Finding the right biaxial strain in the (0001) plane for a chosen longitudinal speed of sound in AlInO3 (R3m)

The aim is to find the biaxial strain in the (0001) plane that gives AlInO3 (R3m) a longitudinal speed of sound of 7.38 km/s, within 0.02 km/s. This is worked out with a series of calculations using PBEsol in Quantum ESPRESSO 7.5. The possible settings are -2.4, -1.2, 0, +1.2 and +2.4 %. Runs at other values are not an option.

To begin with, a run at -2.4 % gives 7.60 km/s. The opening run sat at one end of the range of settings, and its value was too high. With only one direction left to explore, we move to 0 %, which produces 7.38 km/s. The run at 0 %, with 7.38 km/s, meets the target, and the search ends after two runs.